# Matching a target estimated Vickers hardness within crystals of space group P-43m

The aim is to find, among 15 crystals of space group P-43m, a crystal whose estimated Vickers hardness is within 1.00 GPa of 21.92 GPa. Each candidate is calculated in turn with PBEsol in Quantum ESPRESSO. The table lists the mean nearest-neighbour distance of each candidate from previous calculations.

| candidate | mean nearest-neighbour distance (Å) |
|---|---|
| Al4As3P | 2.4140 |
| Ga4SbN3 | 2.1027 |
| Al4Sb3P | 2.5137 |
| Ga4SbAs3 | 2.4891 |
| AlIn3N4 | 2.0056 |
| Al3InAs4 | 2.4856 |
| InB3As4 | 2.1971 |
| B4AsN3 | 1.6876 |
| GaIn3N4 | 2.0407 |
| GaIn3P4 | 2.4412 |
| Al3InSb4 | 2.6890 |
| Al3BP4 | 2.1603 |
| GaAl3As4 | 2.4572 |
| B4As3N | 1.8354 |
| B4PN3 | 1.6599 |

The choice uses the trend found earlier for crystals of space group P-43m: a larger mean nearest-neighbour distance mostly comes with a lower estimated Vickers hardness. The search begins with Al3InAs4, with an estimated Vickers hardness of 5.37 GPa. Being too low, the result calls for a smaller mean nearest-neighbour distance. AlIn3N4, with 2.0056 Å, gives 9.76 GPa. Too low. The next candidate has a smaller mean nearest-neighbour distance: B4PN3, at 1.6599 Å, gives 40.26 GPa. Linearly, the last two results point to a mean nearest-neighbour distance of about 1.8678 Å. Among the remaining candidates, B4As3N (1.8354 Å) is closest. It gives 22.38 GPa. This result is within tolerance of the target, so this is the crystal sought.